The target is a lattice parameter c of 6.074 Å for K4NaCl5 (I4/m), within 0.030 Å. The setting to vary is the pressure. Each run uses PBE in Quantum ESPRESSO. We can run the calculation at 0, 2, 4 and 8 GPa only.

First run: 0 GPa. Result: 6.274 Å.
So far the value is too high. Since pressure usually shortens the lattice parameters, we move to 4 GPa. The result is 5.951 Å.
Draw a straight line through the last two results. It meets the target near 2.5 GPa. So the next run is at 2 GPa, which gives 6.083 Å.
The result is close enough to 6.074 Å. The search ends after three runs.

The table gives every run from above, in the order of calculation.

```
pressure (GPa),c (Å)
0,6.274
4,5.951
2,6.083
```